We search 11 crystals of space group Immm for a Sommerfeld coefficient of 1.809 mJ/(K²·mol of atoms), within 0.100 mJ/(K²·mol of atoms). The calculations use PBEsol+DMFT in w2dynamics. One candidate is done at a time. The geometries come from an earlier relaxation with r2SCAN. The DMFT results are for the paramagnetic state at 600 K. From earlier calculations, the quasiparticle mass enhancement is known for every candidate. It is listed below.

```
candidate  mass enhancement
PtRu2                 1.178
Pt2Mo                 1.080
V3GeS8                2.021
V3CN2                 1.398
MoPb3O8               1.044
Rh2Ru                 1.211
Pd2Mo                 1.153
VGe3S8                1.700
BaSrCu6O8             3.237
Sr2CuSO2              1.017
Ir3RuO8               1.121
```

Earlier data on crystals of space group Immm help here. Those with a larger quasiparticle mass enhancement tend to have a larger Sommerfeld coefficient. So the quasiparticle mass enhancement points to the next candidate.

First candidate: Ir3RuO8, giving 1.485 mJ/(K²·mol of atoms). The value falls short. The choice moves to a larger quasiparticle mass enhancement: Rh2Ru, at 1.211. It gives 2.590 mJ/(K²·mol of atoms). Too high. Next comes a crystal with a smaller quasiparticle mass enhancement, Pd2Mo (1.153). Result: 1.796 mJ/(K²·mol of atoms). This is the crystal that was sought.